### How the pressure was adjusted to set the change in volume per atom of Si7Ge (Amm2)

We searched for the pressure at which Si7Ge (Amm2) had a change in volume per atom of -4.1 %, allowing a deviation of 0.2 %. All runs used Tersoff in LAMMPS. We restricted ourselves to 1.5, 3, 4.5 and 6 GPa, because no calculations could be carried out at any other setting.

We began with a run at 3 GPa, which gave -2.9 %. The result was too high. With only one point we could not know which way to go, so a second run at 1.5 GPa followed. It gave -1.5 %. Using a linear estimate from the last two runs, we expected the target at about 4.3 GPa. The run at 4.5 GPa, the nearest available setting, gave -4.2 %. This met the target of -4.1 % within the tolerance, so we stopped.